**Selecting a crystal with a target lattice parameter a from crystals of space group Cmmm that contain oxygen**

Which of 9 crystals of space group Cmmm that contain oxygen reaches a lattice parameter a of 6.350 Å, within 0.020 Å? To answer this, the lattice parameter a is calculated with revPBE in GPAW, one candidate after another. The table below lists the candidates together with their mean atomic mass, which is already known.

```json
[
  {"candidate": "Hf3SiO8", "mean atomic mass (u)": 57.6},
  {"candidate": "TiSnO4", "mean atomic mass (u)": 38.4},
  {"candidate": "HfSiO4", "mean atomic mass (u)": 45.1},
  {"candidate": "TiSiO4", "mean atomic mass (u)": 23.3},
  {"candidate": "SiGeO4", "mean atomic mass (u)": 27.5},
  {"candidate": "GeSn3O8", "mean atomic mass (u)": 46.4},
  {"candidate": "ZrSiO4", "mean atomic mass (u)": 30.6},
  {"candidate": "SiSn3O8", "mean atomic mass (u)": 42.7},
  {"candidate": "GeSnO4", "mean atomic mass (u)": 42.6}
]
```

Earlier results for crystals of space group Cmmm that contain oxygen show that those with a higher mean atomic mass mostly have a larger lattice parameter a, and this trend guides the choice of candidates.

The first candidate is GeSnO4, and its lattice parameter a is calculated to be 6.567 Å.

Because the value exceeds the target, ZrSiO4 is tried next, since its mean atomic mass of 30.6 u is lower. It returns 6.446 Å.

The result lies above the target, so the next candidate should have a lower mean atomic mass. This is TiSiO4, whose mean atomic mass is 23.3 u, and it yields 6.344 Å.

This crystal is therefore the one that was sought, and the search ends here.